### Finding the biaxial strain in the (010) plane that gives SiGeSn2O8 (P1) the wanted strain normal to the plane

For SiGeSn2O8 (P1), we search for the biaxial strain in the (010) plane that gives a strain normal to the plane of 0.60 %, within 0.10 %. Each run uses PBEsol in the unnamed code. We pick the answer from -1.6, -0.8, +0.8 and +1.6 %, because those are the only settings we can run.

The first run, at -1.6 %, gives 1.31 %.

The current value is too high. Physics tells us that a crystal that is stretched in a plane usually gets thinner across it. On that basis we pick +0.8 % next and get -0.56 %.

Fitting a straight line to the last two runs puts the target near -0.69 %. We take -0.8 %, the closest setting, which yields 0.63 %.

That is within the tolerance, so no further runs are needed.